This section searches 11 crystals of space group I-4m2 for a crystal with a formation energy of -1.0557 eV/atom, to within 0.0600 eV/atom. Each candidate in turn is calculated in Quantum ESPRESSO with PBE. The table that follows lists the volume per atom of each candidate, taken from earlier calculations.

```
candidate   volume per atom (Å³)
Sc2AlInN4                  11.25
Ge2Pb3C                    28.31
CaZrAu2Se4                 24.76
Zn4BeTe5                   28.06
Al2Ga3Sb5                  29.98
GaIn2Sb3                   34.18
SiPb                       24.61
SrMgTa2N4                  12.12
Mg4CdSe5                   27.49
Zn5Te2SeS2                 24.41
NbAl2Ni                    14.83
```

For crystals of space group I-4m2, earlier results link a larger volume per atom to a higher formation energy in most cases. The choice of the next candidate follows this rule.

For SiPb, the first candidate, the calculation gives 0.5623 eV/atom.

This is too high, so a crystal with a smaller volume per atom comes next: Sc2AlInN4, with 11.25 Å³. It gives -1.0422 eV/atom.

This crystal is the one sought, and the search ends after two runs.